The lattice parameter b of Zr2SiGe (Pmmm) should come to 3.650 Å, within 0.020 Å. Runs with PBE in VASP search for the share of Zr replaced by Ta that gives it. The only available settings are 0, 25, 50, 75 and 100 %.

At 50 %, the first run gives 3.769 Å. This is above the target. With a single run the direction is unclear, so 0 % is tried next: 3.962 Å.

The linear estimate from the last two runs is about 81 %, so the next run is at 75 %, the nearest setting: 3.653 Å. That is close enough to the target of 3.650 Å, and the search stops after three runs.